The search described below seeks the pressure at which CsCaF3 (cubic perovskite) has a mean nearest-neighbour distance of 2.38 Å, within 0.01 Å, with every run done with WC in Quantum ESPRESSO. Runs are available at 0, 2, 4 and 6 GPa and at no other settings, which means the setting in question can only be one of these.

At 0 GPa, the first value obtained is 2.43 Å. It is known that pressure usually brings the atoms closer together. With the current value too high, this pointed the search toward 2 GPa, and the run there gave 2.40 Å. A straight line through the last two runs reaches the target at about 3.3 GPa, so the nearest available setting, 4 GPa, is taken next and gives 2.38 Å. This lies within the tolerance, so the search ends here after three runs.